**Matching a required formation energy within a set of crystals of three elements**

For 10 crystals of three elements, the formation energy is calculated with SevenNet-0 in SevenNet, candidate by candidate, until one reaches −1.18 eV/atom within 0.06 eV/atom. Each candidate's mean atomic mass is available in advance and appears in the table below.

| candidate | mean atomic mass (u) |
|---|---|
| Y3TaO7 (C222_1) | 50.88 |
| Zn2SeS (P6_3mc) | 60.45 |
| ScTaC2 (R-3m) | 62.48 |
| CaTi2Pb2 (P4/nmm) | 110.04 |
| HfNiMo (Imma) | 111.04 |
| ZnCdO2 (R-3m) | 52.45 |
| CaLaBi (I4/mmm) | 129.32 |
| K2Ba3Sr3 (R3m) | 94.13 |
| BaPbS2 (R-3m) | 102.16 |
| Cu2GeO4 (I4_1/amd) | 37.67 |

Among crystals of three elements, a higher mean atomic mass mostly goes with a higher formation energy, according to earlier results. This guides the choice of candidates. First calculated is ScTaC2. Its formation energy comes out as −0.76 eV/atom. Too high. The next candidate, Y3TaO7, has a lower mean atomic mass of 50.88 u and gives −3.44 eV/atom. Drawing a straight line through the last two results places the target near a mean atomic mass of 60.66 u. Next is Zn2SeS (60.45 u), which gives −0.75 eV/atom. The linear estimate from the last two results is a mean atomic mass of about 58.92 u. The closest remaining candidate is ZnCdO2, with 52.45 u. It gives −1.16 eV/atom. This crystal meets the target of −1.18 eV/atom, found after four runs.